ZnSiN2 (P3m1): setting the density by strain along [0001] under uniaxial stress

This section looks for the strain along [0001] under uniaxial stress that brings the density of ZnSiN2 (P3m1) to 4.65 g/cm³ within 0.01 g/cm³. Each run is a PBE calculation in VASP 6.6.1. The available settings are -1, 0, +1 and +2 %. Nothing in between can be computed.

Our starting point is +2 %, with a result of 4.62 g/cm³. The result so far is too low. Since stretching a crystal usually lowers its density, the next run uses +1 %, which gives 4.65 g/cm³. That is close enough to 4.65 g/cm³, and the search ends after two runs.